Our task is to find a crystal. It should have a net spin moment per atom of 0.4 μB, within 0.1 μB. The candidates are 13 crystals that contain manganese, and we calculate them one by one with LDA in GPAW 26.7.0. All structures had been relaxed in advance. That relaxation used PBEsol, a different method. Here is a table of the density of states near the Fermi level for all candidates. The values come from earlier calculations.

| candidate | DOS within 0.2 eV of the Fermi level (states/eV per atom) |
|---|---|
| MnFe3 (R-3m) | 1.26 |
| MnAl2 (P4/mmm) | 0.84 |
| MnAs (NiAs type) | 0.84 |
| CaMn2Bi2 (P-3m1) | 1.35 |
| MnFe3NiPt (Pm) | 1.39 |
| MnNiP (P-62m) | 0.66 |
| LaMnSi2 (Cmcm) | 0.55 |
| MnFeNi6 (Fm-3m) | 0.89 |
| MnFeCo3Ni3 (R-3m) | 1.35 |
| MnCr3S4 (P2/m) | 0.97 |
| MnCo2Pt5 (Cmmm) | 1.20 |
| MnFe3NiPd (Pm) | 1.38 |
| MnNi2Si (Heusler) | 0.71 |

Here is a useful pattern from earlier results. Among crystals that contain manganese, the net spin moment per atom is mostly larger when the density of states near the Fermi level is higher. This guides the search. First we calculate MnNiP. The result is 0.7 μB. The value lies above the target. The next candidate should have a lower density of states near the Fermi level. LaMnSi2 has 0.55 states/eV per atom, and it gives 0.4 μB. This is the crystal we were looking for. The search stops here.